### Biaxial strain in the (0001) plane and the mean nearest-neighbour distance of Zr3Hf2TaN6 (P3m1)

The task is to find the biaxial strain in the (0001) plane at which Zr3Hf2TaN6 (P3m1) has a mean nearest-neighbour distance of 2.2267 Å, to within 0.0020 Å. Calculations with PBE, run in VASP, are used for this. The setting can take only the values -4.5, -3, -1.5 and 0 %, and each run uses one of these.

At -4.5 %, the starting point, the result is 2.2132 Å. So far the value is too low. It is known that stretching a crystal usually moves its atoms apart. The search therefore moves to -3 %, with the result 2.2269 Å. Since this value is within the tolerance, no further run is needed. In total, the search took two runs. If the runs are interpolated, the setting that gives exactly 2.2267 Å is about -3.02 %.